The task is to find the biaxial strain in the (001) plane at which the band gap of SnCO4 (Cc) reaches 2.37 eV, within 0.01 eV. This is answered by calculations with PBEsol in GPAW 26.7.0. The settings for which runs can be made are limited to -2, -1, 0, +1 and +2 %. Values between or beyond these cannot be calculated.

The search begins at 0 %, where the result is 2.32 eV. This value is too low. Since a single run does not show in which direction to move, a second run is made at +1 %. It gives 2.30 eV. A linear estimate from the last two results places the target at about -2.5 %. The closest setting available, -2 %, gives 2.37 eV. This result is acceptable within the tolerance, which ends the search.

The following table records each of the runs described above, in the order in which they were made.

```json
[
  {"strain (%)": 0, "band gap (eV)": 2.32},
  {"strain (%)": 1, "band gap (eV)": 2.30},
  {"strain (%)": -2, "band gap (eV)": 2.37}
]
```